Sought is a crystal among 9 point defects in crystals that contain osmium whose defect formation energy lies within 0.1 eV of 0.6 eV. Calculations use PET-MAD-S 1.6 in UPET, one candidate after another. From earlier calculations, the candidates have the outward shifts of the neighbours shown in the table.

```
candidate  crystal structure                                                      defect  mean outward shift of neighbours (Å)
CsOs2O6                Fd-3m                                Os vacancy, cell of 35 atoms                                  0.10
Cd3Os4Si3               C2/m        Cd vacancy (next to 4 Cd and 8 Os), cell of 29 atoms                                 -0.16
Zr2CuOs               P4/mmm                                Cu vacancy, cell of 31 atoms                                 -0.03
ThOsSi3                 I4mm                         Th-on-Os antisite, cell of 25 atoms                                  0.25
Al4RuOs                 C2/m  Al vacancy (next to 9 Al, 3 Os and 2 Ru), cell of 35 atoms                                 -0.04
TiOs               CsCl type                                Ti vacancy, cell of 31 atoms                                  0.02
TiOsP                  P-62m         P vacancy (next to 3 Os and 6 Ti), cell of 26 atoms                                 -0.07
LaOs4As12               Im-3                                As vacancy, cell of 33 atoms                                  0.13
OsB2                    Pmmn                                 B vacancy, cell of 23 atoms                                 -0.06
```

Guide for the choice: in earlier results for point defects in crystals that contain osmium, the defect formation energy is mostly higher where the outward shift of the neighbours is larger.

Starting with the P vacancy in TiOsP, the result is 3.8 eV. The result lies above the target, so the Cd vacancy in Cd3Os4Si3, whose outward shift of the neighbours is smaller at -0.16 Å, is tried. It gives 0.6 eV. Since this result meets the target within the tolerance, this crystal is the answer.